The aim is to find, among 9 crystals of space group P4/nmm, one with a Debye temperature of 162.55 K (tolerance 10.00 K). Each candidate is calculated in turn with PET-OMAD-S in UPET 0.3.1. The mean nearest-neighbour distance of each candidate is known from earlier calculations:

```
candidate,mean nearest-neighbour distance (Å)
TaVN,2.10
TiAl4Cu,2.57
Cu2As,2.45
LiBeAs,2.42
NaCdSb,3.02
CsMgBi,3.28
KLiSe,2.85
HfTaC2,2.23
HfTaN,2.21
```

Earlier results for crystals of space group P4/nmm show that those with a larger mean nearest-neighbour distance mostly have a lower Debye temperature. That guides the choice here.

CsMgBi first: 137.90 K. The result is too low. NaCdSb, whose mean nearest-neighbour distance is 3.02 Å and so smaller, gives 169.18 K. That is close enough to 162.55 K to be within the tolerance, so this crystal is the one sought.